ScAuSe2 (P3m1): the biaxial strain in the (11-20) plane that gives a maximum zone-centre phonon frequency without LO shift of 288 cm⁻¹ within 1 cm⁻¹ is sought. Each run uses PET-OMAD-S in UPET. Only -1.2, 0, +1.2 and +2.4 % are open for calculation.

The first calculation, at -1.2 %, returns 282 cm⁻¹. Starting at an end of the range gave a value that was too low. That leaves settings on one side only. The next run uses 0 % and gives 285 cm⁻¹.

A straight line through the last two runs reaches the target near +1.2 %. Nearest available setting +1.2 % gives 289 cm⁻¹. Close enough to the target of 288 cm⁻¹. Search finished.